**Adjusting the share of S replaced by Te to set the volume per atom of CaS (rock salt)**

To determine at which share of S replaced by Te the volume per atom of CaS (rock salt) comes to 28.9 Å³ (within 0.4 Å³), we performed a series of PBEsol calculations with Quantum ESPRESSO. Runs can be carried out only at 0, 25, 50, 75 and 100 %, with no intermediate settings.

Starting at 25 %, we obtain 24.7 Å³.

As the value falls short of the target and one run alone gives no indication of direction, we tried 0 % next and obtained 22.3 Å³.

From a straight line through the last two points, the target should lie at roughly 69 %. The run at 75 %, the nearest setting available, yields 29.1 Å³.

The result lies close enough to 28.9 Å³ to fall within the tolerance, and no further runs are needed.